# Screening crystals that contain carbon for a specified effective electron mass

It was to be found which of 10 crystals that contain carbon reaches an effective electron mass of 0.5 mₑ, within 0.1 mₑ. For this, the candidates were calculated one at a time with rVV10, using VASP 6.6.1. Listed below is the minimum direct gap of each candidate, taken from earlier calculations.

<table>
<tr><th>candidate</th><th>minimum direct gap (eV)</th></tr>
<tr><td>HgH14C14N2Cl2O (P-1)</td><td>1.98</td></tr>
<tr><td>PbH9C3I (P2_1/m)</td><td>2.78</td></tr>
<tr><td>H4C5 (P2_1/c)</td><td>2.99</td></tr>
<tr><td>MgH6C2 (P2_1/c)</td><td>3.43</td></tr>
<tr><td>HC5SIO (P2_1/c)</td><td>0.85</td></tr>
<tr><td>SiH9C3Cl (P2_1/m)</td><td>5.62</td></tr>
<tr><td>H11C16N3 (P-1)</td><td>1.76</td></tr>
<tr><td>H21C20 (P-1)</td><td>1.63</td></tr>
<tr><td>C8NCl4 (P-1)</td><td>1.11</td></tr>
<tr><td>H4SeCN2 (P2_12_12)</td><td>2.87</td></tr>
</table>

Among crystals that contain carbon, earlier results indicate that the effective electron mass is mostly smaller where the minimum direct gap is larger. This served as a guide in the search.

The first calculation was done for H11C16N3 and gave an effective electron mass of 5.4 mₑ. The result exceeded the target, and SiH9C3Cl, whose minimum direct gap was 5.62 eV, was chosen for its larger minimum direct gap. It gave 0.5 mₑ. This agrees with the target of 0.5 mₑ within the tolerance, and the search was concluded with this crystal. In total, two runs were made.